Search over biaxial strain in the (001) plane for TiO2 (Fd-3m). Target minimum direct gap: 3.091 eV ± 0.009 eV. Method PBE, program CP2K. Runs are possible only at 0, +0.75, +1.5 and +2.25 %.

The first calculation, at +1.5 %, returns 3.110 eV. Above target. One run does not show which way to go, so +2.25 % is tried next: 3.067 eV. +1.5 % and +2.25 % are adjacent settings whose results enclose 3.091 eV. Neither is within tolerance, so the search stops without a match. +1.5 % is nearer, at 3.110 eV. By linear interpolation the target would be reached at about +1.83 %.